Among 15 films that contain cadmium, which has a minimum direct gap of 0.99 eV, within 0.06 eV? We calculate the minimum direct gap for one candidate after another with PBE in VASP 6.6.1.

Earlier calculations give the following values of mean nearest-neighbour distance for the candidates.

| candidate | crystal structure | film | mean nearest-neighbour distance (Å) |
|---|---|---|---|
| Y2ZrCdO6(001) | P2_1/c | 5.8 Å | 2.0695 |
| Zn4CdSe4S(100) | Imm2 | 8.2 Å | 2.4085 |
| CdSO4(100) | Pmn2_1 | 9.9 Å | 1.6201 |
| MgCdTe2(11-20) | R3m | 9.3 Å | 2.7851 |
| Tl2CdSnTe4(100) | I-42m | 8.7 Å | 2.9864 |
| SrCd2P2(0001) | P-3m1 | 22.0 Å | 2.7370 |
| CdHgSeS(11-20) | R3m | 8.6 Å | 2.5599 |
| Cd2HgTe3(100) | I-4m2 | 9.4 Å | 2.8173 |
| Cd2SeS(11-20) | R3m | 8.6 Å | 2.5467 |
| Cd3Hg3Te2S4(11-20) | – | 7 Å, S at the surface | 2.6409 |
| CdHg4S5(100) | I-4m2 | 8.5 Å | 2.5116 |
| CdHg2S3(11-20) | P3m1 | 6.3 Å | 2.5204 |
| ZnCdTeSe(11-20) | R3m | 8.8 Å | 2.5432 |
| BaCdSbF(100) | P4/nmm | 4.6 Å | 2.6885 |
| Cd3Se2S(100) | Imm2 | 4.3 Å | 2.5317 |

Among films that contain cadmium, a larger mean nearest-neighbour distance mostly goes with a smaller minimum direct gap, according to earlier results. The search uses this rule.

1. Start with ZnCdTeSe(11-20). The result is 1.44 eV.
2. This result is too high. A crystal with a larger mean nearest-neighbour distance is tried next. That is SrCd2P2(0001), with a mean nearest-neighbour distance of 2.7370 Å. It gives 0.70 eV.
3. Linear estimate from the last two points: a mean nearest-neighbour distance of about 2.6611 Å. The closest remaining candidate is Cd3Hg3Te2S4(11-20), at 2.6409 Å, which gives 0.60 eV.
4. This departs from the rule of thumb, since the result for Cd3Hg3Te2S4(11-20) moved away from the target. The mean nearest-neighbour distance is not all that counts. The search continues. Since the value falls short of the target, we turn to a crystal with a smaller mean nearest-neighbour distance, Cd2SeS(11-20) (2.5467 Å). Its result is 1.50 eV.
5. A straight line through the last two results puts the target at a mean nearest-neighbour distance of about 2.6001 Å. Of the remaining candidates, CdHgSeS(11-20) comes nearest (2.5599 Å). It gives 1.03 eV.

The condition is satisfied, and the search is complete after five runs.